# Finding the biaxial strain in the (001) plane that gives Sr3Zr3In2N2 (P-4m2) a chosen density

The task is to find the biaxial strain in the (001) plane at which Sr3Zr3In2N2 (P-4m2) has a density of 5.659 g/cm³, within 0.020 g/cm³. The calculations are carried out with PET-OMat-S in UPET 0.3.1. Calculations can only be run at the following settings: -2.4, -1.2, 0, +1.2 and +2.4 %.

The first run, at -1.2 %, gives 5.836 g/cm³.
At this stage the value is too high. We know that stretching a crystal usually lowers its density, so we move to 0 % and obtain 5.744 g/cm³.
A linear estimate from the last two runs puts the target at about +1.1 %. The nearest setting we can use is +1.2 %, giving 5.649 g/cm³.
As this falls within the tolerance, we stop the search, having made three runs in total.